A maximum zone-centre phonon frequency without LO shift of 738.4 cm⁻¹, within 20.0 cm⁻¹, is the target for a search among 14 crystals that contain indium. The calculations use SevenNet-l3i5+D3(BJ) in SevenNet 0.13.0, one candidate after another. The following table lists the mean nearest-neighbour distance for every candidate, taken from earlier calculations.

| candidate | mean nearest-neighbour distance (Å) |
|---|---|
| In2PN (Pmc2_1) | 2.2701 |
| Al3In2As5 (C2) | 2.4970 |
| In2AsP (P-4m2) | 2.5857 |
| ScInCu2O4 (P-3m1) | 1.9150 |
| ScInO3 (R-3) | 2.0845 |
| In2Cd3SnO8 (Cm) | 2.1207 |
| AlInCdO4 (R3m) | 2.0059 |
| InSe (R3m) | 2.6593 |
| GaInCdO4 (R3m) | 2.0546 |
| In4Se3S (P3m1) | 2.6254 |
| In2CS (R3m) | 2.2812 |
| In5AsP4 (R3m) | 2.5581 |
| AlGaIn2O6 (Cm) | 1.9562 |
| ScInTe3 (Cm) | 2.8866 |

The search is guided by a trend seen in earlier results for crystals that contain indium: where the mean nearest-neighbour distance is larger, the maximum zone-centre phonon frequency without LO shift is mostly lower. The first candidate is In2AsP, with a maximum zone-centre phonon frequency without LO shift of 320.2 cm⁻¹. The value is too low. With a smaller mean nearest-neighbour distance of 1.9150 Å, ScInCu2O4 is next and gives 734.2 cm⁻¹. This is the crystal that was looked for, and the search stops here.